Which of these 12 crystals of space group Pm that contain nitrogen has a band gap of 1.45 eV, within 0.10 eV? We find out by running rev-vdW-DF2 in VASP on one candidate at a time.

We know the mean nearest-neighbour distance of every candidate from earlier calculations. The table shows them.

```
candidate  mean nearest-neighbour distance (Å)
B2PN                                     1.559
AlB3N4                                   1.543
InB3N4                                   1.566
B3SbN4                                   1.562
Cu2C2SN2O                                1.419
Ag2C2SN2O                                1.477
ScB3N4                                   1.561
Al3B5N8                                  1.525
AlBN2                                    1.536
Li2C2SN2O                                1.451
Au2C2SN2O                                1.457
AlB5N6                                   1.468
```

Earlier results for crystals of space group Pm that contain nitrogen show that those with a larger mean nearest-neighbour distance mostly have a smaller band gap. We use that to pick which candidate to try.

We try AlBN2 first and find 1.58 eV.

The result is above the target, so we go for a larger mean nearest-neighbour distance. With AlB3N4, at 1.543 Å, we get 2.74 eV.

The result for AlB3N4 moves away from the target, against the rule of thumb, so mean nearest-neighbour distance is not all that matters. We keep searching. Since we're above the target, we try InB3N4, with its larger mean nearest-neighbour distance of 1.566 Å. It gives 0.00 eV.

Fitting a straight line to the last two results, we land at a mean nearest-neighbour distance of roughly 1.554 Å. Among those left, B2PN is closest with 1.559 Å, and it gives 1.48 eV.

That is the one we want, so we stop the search after four runs.